## Searching crystals of space group R3m for a target bulk modulus

Goal: find, among 15 crystals of space group R3m, a crystal whose bulk modulus is 51 GPa within 6 GPa. Calculations use SevenNet-l3i5 in SevenNet 0.13.0, one candidate at a time.

The table below collects the mean nearest-neighbour distance of each candidate, known from previous calculations.

| candidate | mean nearest-neighbour distance (Å) |
|---|---|
| NbCu3SeS3 | 2.35 |
| MgZn4Se5 | 2.49 |
| Si3GeSn2C4 | 2.01 |
| Al2GaIn2P5 | 2.41 |
| SiSn2Pb | 2.71 |
| Ga7As5N2 | 2.25 |
| BaTiO3 | 2.06 |
| HfTiCO | 2.21 |
| SiGePbC | 2.27 |
| GaIn3As2N2 | 2.28 |
| MgZnSe2 | 2.51 |
| AlBSbAs | 2.26 |
| Al2CO | 1.93 |
| Al2GaInSb4 | 2.71 |
| Ti4VCN4 | 2.11 |

Within crystals of space group R3m, earlier results mostly pair a larger mean nearest-neighbour distance with a lower bulk modulus. The selection follows this.

Al2GaIn2P5 is calculated first and gives 64 GPa. The result lies above the target, so the search moves to a larger mean nearest-neighbour distance. MgZn4Se5, at 2.49 Å, gives 54 GPa. MgZn4Se5 meets the target with 54 GPa, after two runs.